**Matching a target bulk modulus within crystals of space group Cm**

We screened 9 crystals of space group Cm for a bulk modulus of 34 GPa, within 3 GPa, by calculating one candidate at a time with SevenNet-l3i5+D3(BJ) in SevenNet. Earlier calculations had provided the volume per atom for every candidate, as summarised in the following table.

```
candidate,volume per atom (Å³)
AlInO3,11.194
Cs3Rb5O4,32.917
Y2SiGeO7,13.737
Sn4Se5S3,24.863
MgCd2HgS4,24.660
Zn8TeSeS6,20.956
Mo4Te3SeS4,20.015
Bi2Sb2Se3S3,25.394
ZrHf3N4Cl4,16.955
```

Previous results on crystals of space group Cm showed the volume per atom and the bulk modulus mostly moving in opposite directions, those with a larger volume per atom having a lower bulk modulus. This guided the search.

The calculation for MgCd2HgS4, the first candidate, yielded 56 GPa.

Since the value exceeded the target, the next candidate was chosen with a larger volume per atom. The calculation for Bi2Sb2Se3S3 (25.394 Å³) yielded 32 GPa.

The result met the target of 34 GPa within the tolerance, and this crystal was taken as the one sought.